Finding the pressure at which Zr2HfO6 (Immm) reaches a wanted volume per atom

We look for the pressure at which Zr2HfO6 (Immm) has a volume per atom of 10.49 Å³ (to within 0.02 Å³), using LDA in VASP. Runs can be performed at 0, 2.5, 5 and 7.5 GPa, but not at any intermediate setting.

A first run at 0 GPa gives 10.53 Å³. The result so far is too high. Since pressure lowers the volume per atom, we move to 5 GPa, which gives 10.34 Å³. We narrow the range between 0 GPa and 5 GPa with a run at 2.5 GPa, which gives 10.43 Å³. We close the search with 0 GPa as the best setting, at 10.53 Å³, though it is outside the tolerance. The target of 10.49 Å³ lies between the results for the neighbours 0 GPa and 2.5 GPa, and a straight line between them meets it at about 1.0 GPa.